**Search among crystals that contain lithium for a target density**

The target is a density of 4.98 g/cm³, within 0.20 g/cm³. The candidates are 12 crystals that contain lithium. Each run uses PBE in SIESTA on one candidate. For every candidate, the mean atomic mass is already known. It is given in the table below.

| candidate | mean atomic mass (u) |
|---|---|
| Li8VO6 (R-3) | 13.5 |
| Li2LuMg (Heusler) | 53.3 |
| Li2AgBi (F-43m) | 82.7 |
| NaLi2AgSe2 (P-4m2) | 50.4 |
| Li2BrF (Pmmn) | 28.2 |
| LiTi2SbS6 (R3) | 41.7 |
| LiAgSe (half-Heusler) | 64.6 |
| Li2TiSiO5 (P4/nmm) | 18.9 |
| Li2TiO3 (Immm) | 18.3 |
| CaLi9Co2 (P6/mmm) | 18.4 |
| Li5GaTeN2 (P4/mmm) | 28.9 |
| LiPd2Ge (Heusler) | 73.1 |

The choice of candidates is guided by earlier results. For crystals that contain lithium, those with a higher mean atomic mass mostly have a higher density.

Candidate 1 is Li2LuMg, with a density of 4.08 g/cm³. The target is higher than this. A higher mean atomic mass is needed. LiAgSe, with 64.6 u, yields 5.07 g/cm³. The target of 4.98 g/cm³ is reached within the tolerance. This crystal is the answer, found after two runs.